## Search over the biaxial strain in the (100) plane for a target mean nearest-neighbour distance of CsTlP2S6 (Imm2)

We searched for the biaxial strain in the (100) plane that brought the mean nearest-neighbour distance of CsTlP2S6 (Imm2) to 2.2902 Å, within 0.0009 Å, using PET-OMAD-S calculations performed with UPET 0.3.1. The grid of settings comprised -2.4, -1.2, 0, +1.2 and +2.4 % only.

A first calculation was made at -2.4 % and gave 2.2885 Å. The result was too low. It is known that stretching a crystal usually moves its atoms apart. The search therefore moved to -1.2 %, and this run gave 2.2932 Å. No setting met the tolerance. The target of 2.2902 Å lay between the results for -2.4 % and -1.2 %, which are neighbouring settings, but neither result was close enough. The closer one was -2.4 %, with 2.2885 Å. Linear interpolation between the two results placed the target at about -2.0 %.